# Setting the mean nearest-neighbour distance of Zn6SeS5 (P3m1) by biaxial strain in the (0001) plane

The aim is to find the biaxial strain in the (0001) plane at which Zn6SeS5 (P3m1) has a mean nearest-neighbour distance of 2.319 Å within 0.001 Å, using PBEsol calculations in Quantum ESPRESSO 7.5. Runs are available only at -3, -2, -1 and 0 %.

The first run, at 0 %, gives 2.324 Å.

The last result is too high. Given that stretching a crystal usually moves its atoms apart, the search continues with -2 %. The result there is 2.308 Å.

The last two results, joined by a straight line, point to about -0.6 %. We run the nearest available setting, -1 %, and obtain 2.318 Å.

The value falls inside the tolerance, and the search ends here.